### Tuning the work function of HfNbCN (R3m) through the thickness of a film with (11-20) faces

The work function of HfNbCN (R3m) should come to 3.40 eV, within 0.02 eV. I searched for the thickness of a film with (11-20) faces that does this, using PBE in CP2K. The calculations can only be done at 4.8, 6.4, 8 and 9.6 Å, so those are the values to pick from.

The first run, at 6.4 Å, gave 3.58 eV. The value was too high. With one point I didn't know the direction, so I tried 9.6 Å. That gave 3.33 eV. The target sits between what 6.4 Å and 9.6 Å gave. A run at 8 Å, between them, gave 3.41 eV. This lies within the tolerance of the target. The search took three runs.